### Identifying, among point defects in crystals that contain aluminium, a crystal with the required substitution energy

Which of 12 point defects in crystals that contain aluminium attains a substitution energy of 2.13 eV, within a tolerance of 0.08 eV? Candidates are calculated in turn, at the PET-OMat-S level in UPET. From earlier work, the distance to the site's neighbours is available for each of the candidates, and is collected in the following table.

<table>
<tr><th>candidate</th><th>crystal structure</th><th>defect</th><th>mean distance to neighbours (Å)</th></tr>
<tr><td>Al2Cu</td><td>I4/mcm</td><td>Ag-doped, cell of 24 atoms</td><td>2.658</td></tr>
<tr><td>AlGa2InS6</td><td>R3</td><td>Zn-doped, cell of 30 atoms</td><td>2.822</td></tr>
<tr><td>AlGa2P3</td><td>P3m1</td><td>In-doped, cell of 48 atoms</td><td>2.522</td></tr>
<tr><td>Al2Ga3As2P3</td><td>Cm</td><td>Ni-doped, cell of 30 atoms</td><td>2.284</td></tr>
<tr><td>ZnAl</td><td>R-3m</td><td>In-doped, cell of 32 atoms</td><td>2.924</td></tr>
<tr><td>Al6C3N2</td><td>R-3m</td><td>B-doped, cell of 44 atoms</td><td>2.048</td></tr>
<tr><td>TaAl3</td><td>I4/mmm</td><td>Hf-doped, cell of 36 atoms</td><td>2.856</td></tr>
<tr><td>AlAs</td><td>NiAs type</td><td>Si-doped, cell of 72 atoms</td><td>2.615</td></tr>
<tr><td>Al2SbAs</td><td>R3m</td><td>Sn-doped, cell of 28 atoms</td><td>2.781</td></tr>
<tr><td>LiZrAlPd</td><td>F-43m</td><td>Y-doped, cell of 32 atoms</td><td>2.825</td></tr>
<tr><td>ZrAl2</td><td>P6_3/mmc</td><td>In-doped, cell of 36 atoms</td><td>2.737</td></tr>
<tr><td>Al4CoNi3</td><td>Im-3m</td><td>Sn-doped, cell of 32 atoms</td><td>2.576</td></tr>
</table>

Which candidate to try is decided with reference to point defects in crystals that contain aluminium, for which earlier work shows that a larger distance to the site's neighbours is mostly accompanied by a lower substitution energy.

1. We begin with In-doped ZnAl, which gives 0.59 eV.
2. This is too low, so a crystal with a smaller distance to the site's neighbours is taken next: Ni-doped Al2Ga3As2P3, whose distance to the site's neighbours is 2.284 Å. It gives 2.04 eV.
3. As the result falls short of the target, the next candidate should have a smaller distance to the site's neighbours. B-doped Al6C3N2, with 2.048 Å, yields 2.15 eV.

This is the crystal that was looked for, and no further candidates need be examined.